The target is a minimum direct gap of 1.17 eV, with a tolerance of 0.10 eV. We compute candidates from 15 crystals that contain gallium one after the other, using r2SCAN in VASP 6.6.1. The crystal structures stem from an earlier relaxation with PBEsol.

The candidates and their known mean atomic mass are:

```
candidate      structure  mean atomic mass (u)
AlGa2P2N            Imm2                  40.4
Ga4GeO8             C2/m                  36.9
Y2AlGaO6              Cm                  37.1
Ga2O3               R-3c                  37.5
Ga2In4As3P3           Cm                  76.4
AlGa2InSb2As2         Pm                  84.3
AlGaCu2O4             Pc                  36.0
Al2GaBN4           I-42m                  23.8
GaInO3          P6_3/mmc                  46.5
Ga3AsP2             Imm2                  57.7
GaN            rock salt                  41.9
Ga4InAs2P3           R3m                  63.6
Y4Sc2GaInN8           Cm                  46.4
Al5GaAs6            Pmm2                  54.5
Al2Ga2SnO8          C2/m                  33.9
```

Among crystals that contain gallium, a higher mean atomic mass has mostly gone together with a smaller minimum direct gap in earlier results, and the search makes use of this. We start with Ga2In4As3P3. The calculation gives 0.66 eV. The result lies below the target. We move to a lower mean atomic mass and choose Ga3AsP2 (57.7 u), which yields 1.88 eV. From a linear estimate through the last two points, the target lies at a mean atomic mass of about 68.6 u. Ga4InAs2P3, at 63.6 u, comes closest and returns 1.20 eV. The result lies within the tolerance. We take this crystal as the answer and end the search.